Here is the search for an elastic constant C44 of 119.50 GPa, within 4.00 GPa, among 12 crystals of space group Fm-3m. Each candidate was calculated in turn with PET-OMat-S in UPET.

Here is the volume per atom for each candidate, taken from earlier calculations:

```
candidate  volume per atom (Å³)
KBaV2O6                  12.098
VFeNi6                   11.129
Na6MnCl8                 24.228
CoWPb2O6                 13.207
CrAu7                    17.597
CoNi7                    10.773
MnFeCo6                  11.028
AlMo3                    15.506
Cs2NaInF6                18.618
Cs2TlNiF6                18.303
FeCo8Se8                 16.186
Ba2ZnTeO6                14.104
```

The guide here was a trend from earlier results for crystals of space group Fm-3m, in which a larger volume per atom mostly comes with a lower elastic constant C44.

Starting with CrAu7, I got an elastic constant C44 of 28.25 GPa. The value was below the target. Going to a smaller volume per atom meant CoNi7, at 10.773 Å³, which gave 132.28 GPa. Drawing a straight line through the last two points suggests a volume per atom of roughly 11.611 Å³. The closest remaining candidate is VFeNi6, at 11.129 Å³, which gave 130.21 GPa. The value was above the target. Going to a larger volume per atom meant KBaV2O6, at 12.098 Å³, which gave 116.19 GPa. Since this is within the tolerance, this crystal is the answer, found after four runs.